**A search of crystals of space group Pmm2 for a given longitudinal speed of sound**

We look for a longitudinal speed of sound of 3.94 km/s, within 0.06 km/s, among 11 crystals of space group Pmm2. Each candidate gets its own EAM calculation in LAMMPS.

The table lists the volume per atom of each candidate from earlier calculations.

```json
[
  {"candidate": "Fe3Co4Pd4Pt", "volume per atom (Å³)": 12.9},
  {"candidate": "FeCo2Pt", "volume per atom (Å³)": 11.6},
  {"candidate": "Fe3Ni4Pd2Pt3", "volume per atom (Å³)": 12.6},
  {"candidate": "TiCu6W", "volume per atom (Å³)": 13.3},
  {"candidate": "Fe2Ni6Pd3Pt", "volume per atom (Å³)": 12.4},
  {"candidate": "Co6NiPd", "volume per atom (Å³)": 11.7},
  {"candidate": "FeCo2Ni", "volume per atom (Å³)": 11.2},
  {"candidate": "AgAuPt2", "volume per atom (Å³)": 15.7},
  {"candidate": "Ag2AuPd", "volume per atom (Å³)": 16.3},
  {"candidate": "FeCo2Ni4Cu", "volume per atom (Å³)": 11.2},
  {"candidate": "FeCo2Pd", "volume per atom (Å³)": 12.2}
]
```

Earlier work on crystals of space group Pmm2 links volume per atom to longitudinal speed of sound. A larger volume per atom mostly comes with a lower longitudinal speed of sound. The choice of candidates follows this.

We start with FeCo2Pd, which gives 4.91 km/s. This is too high. The next candidate should have a larger volume per atom. Ag2AuPd, at 16.3 Å³, gives 3.82 km/s. The last two results, joined by a straight line, suggest a volume per atom of about 15.8 Å³. Next is AgAuPt2, whose volume per atom of 15.7 Å³ comes nearest. It gives 3.83 km/s. The result is below the target, so we pick a crystal with a smaller volume per atom. This is TiCu6W, with 13.3 Å³. It yields 3.95 km/s. This is within the tolerance. The search is complete.